Adjusting pressure to reach a given maximum zone-centre phonon frequency without LO shift in TaNbC2 (P-6m2)

For TaNbC2 (P-6m2), the pressure giving a maximum zone-centre phonon frequency without LO shift of 735.87 cm⁻¹, within 3.00 cm⁻¹, is located through r2SCAN calculations in VASP. Only the following settings are available for runs: 0, 5, 10 and 20 GPa.

The first run, at 20 GPa, gives 793.88 cm⁻¹. The first run already used a setting at the end of the range, and its value came out too high. That leaves only the settings on one side of it, so the next run uses 10 GPa. It gives 765.56 cm⁻¹. A straight-line estimate gives about -0.5 GPa. The nearest setting, 0 GPa, yields 734.28 cm⁻¹. The target is met within the tolerance, which ends the search.